### A crystal with a set band gap among crystals that contain gallium

Target: a band gap of 0.195 eV, within 0.040 eV. Candidates: 10 crystals that contain gallium. Method: LDA in PySCF, one candidate per run. Structures come from a prior relaxation with PBE+D3(BJ). The candidates and their known mean atomic masses:

```
candidate,structure,mean atomic mass (u)
Ga2SeS,P-6m2,63
AlGaIn2Se3S,P3m1,74
Al3GaTe2SeS,P3m1,65
GaS,P6_3mc,51
Ga3InS4,P3m1,57
NbGaSe2S2,Pm,64
Ga4TeSeS2,P3m1,69
Ga3InTe4,P3m1,104
Ga3InSe4,P3m1,80
Ga2TeSe,P3m1,87
```

Earlier results for crystals that contain gallium show that a higher mean atomic mass mostly goes with a smaller band gap. This guides the choice. For Ga3InSe4, the first candidate, the band gap comes out as 0.375 eV. This is too high, so the next candidate has a higher mean atomic mass: Ga2TeSe, at 87 u. It gives 0.169 eV. That matches the target of 0.195 eV, so this is the crystal sought. The search ends after two runs.